For MnAl (CsCl type), the biaxial strain in the (001) plane is varied until the Fermi velocity comes to 2.69 ×10⁵ m/s, within 0.01 ×10⁵ m/s. The calculations use LDA in CP2K. Only the settings 0, +0.8, +1.6 and +2.4 % are available for runs.

At 0 %, the result is 2.66 ×10⁵ m/s. Too low at the extreme setting, so the next run moves inward. At +1.6 % the result is 2.80 ×10⁵ m/s.

Next is +0.8 %, between 0 % and +1.6 %, whose results enclose the target. It gives 2.69 ×10⁵ m/s. This matches the target within tolerance. Three runs in total.